## Finding a crystal with a wanted electron affinity among films with (11-20) faces

Which of these 12 films with (11-20) faces reaches an electron affinity of 4.36 eV, to within 0.10 eV? To find out, we run PBE calculations in CP2K 2026.2, one crystal after another. Structure relaxation was done in an earlier step, using PBEsol.

For reference, the candidates and their band gaps from earlier calculations are:

```json
[
  {"candidate": "Al2GaInP4(11-20)", "crystal structure": "R3m", "film": "5.9 Å", "band gap (eV)": 0.548},
  {"candidate": "LiAlO2(11-20)", "crystal structure": "R-3m", "film": "8.4 Å", "band gap (eV)": 3.550},
  {"candidate": "Zn4CdSe5(11-20)", "crystal structure": "R3m", "film": "4.0 Å", "band gap (eV)": 2.441},
  {"candidate": "La2O3(11-20)", "crystal structure": "P-3m1", "film": "5.9 Å", "band gap (eV)": 2.350},
  {"candidate": "ScAlO3(11-20)", "crystal structure": "R3c", "film": "5.1 Å", "band gap (eV)": 3.600},
  {"candidate": "ScInSe3(11-20)", "crystal structure": "P6_3/mmc", "film": "4.3 Å", "band gap (eV)": 1.479},
  {"candidate": "Cd5Te2SeS2(11-20)", "crystal structure": "R3m", "film": "6.5 Å", "band gap (eV)": 1.593},
  {"candidate": "SrCaO2(11-20)", "crystal structure": "P-6m2", "film": "6.8 Å", "band gap (eV)": 1.108},
  {"candidate": "Li2HCl(11-20)", "crystal structure": "R-3m", "film": "5.0 Å", "band gap (eV)": 3.432},
  {"candidate": "InBP2(11-20)", "crystal structure": "R3m", "film": "7.3 Å", "band gap (eV)": 0.610},
  {"candidate": "Al2AsP(11-20)", "crystal structure": "R3m", "film": "7.9 Å", "band gap (eV)": 1.270},
  {"candidate": "InGaZnO4(11-20)", "crystal structure": "R3m", "film": "8.3 Å", "band gap (eV)": 1.413}
]
```

Earlier results for films with (11-20) faces show that those with a larger band gap mostly have a smaller electron affinity. This guides which candidate to try next.

To begin, we calculate La2O3(11-20) and obtain 1.19 eV. Below target. Going to a smaller band gap, we calculate Al2GaInP4(11-20) (0.548 eV) and get 5.07 eV. Going by a straight line through the last two points, the target should sit at a band gap of about 0.878 eV. The best match still available is SrCaO2(11-20), with 1.108 eV. Its result is 1.01 eV. A straight line through the last two results puts the target at a band gap of about 0.646 eV. Of the candidates left, InBP2(11-20) comes nearest with 0.610 eV, and it gives 4.44 eV. The result lies within the tolerance, which makes this crystal the answer.